Which of 10 sheets that contain tellurium reaches a minimum direct gap of 1.16 eV, within 0.04 eV? We compute candidates one by one using r2SCAN+D3(BJ) in VASP. The table lists the mean nearest-neighbour distance of every candidate, taken from earlier calculations.

| candidate | form | mean nearest-neighbour distance (Å) |
|---|---|---|
| Mo4Te2SeS5 | single layer | 2.46 |
| Bi3SbTe4S2 | 2 layers | 2.93 |
| BiSbTe2Se | turned 180°, Te over Sb | 3.01 |
| BiSbTe2S | parallel, Te over Te | 2.93 |
| InSiTe3 | single layer | 2.57 |
| BiSbTeSe2 | parallel, Se over Se | 2.90 |
| CdSnTeSe | single layer | 2.76 |
| W3TeSe2S3 | single layer | 2.47 |
| Hg4TeSO8 | 2 layers | 1.81 |
| Sc2BiSbTe6 | single layer | 2.94 |

Among sheets that contain tellurium, a larger mean nearest-neighbour distance mostly goes with a smaller minimum direct gap, according to earlier results. The search uses this to pick candidates.

First candidate: Hg4TeSO8. Its minimum direct gap comes out at 2.15 eV. Above target, so a larger mean nearest-neighbour distance is next: W3TeSe2S3 (2.47 Å) gives 1.74 eV. Too high. We pick BiSbTeSe2 with a larger mean nearest-neighbour distance of 2.90 Å and obtain 1.17 eV. This crystal fits 1.16 eV, so the search closes after three runs.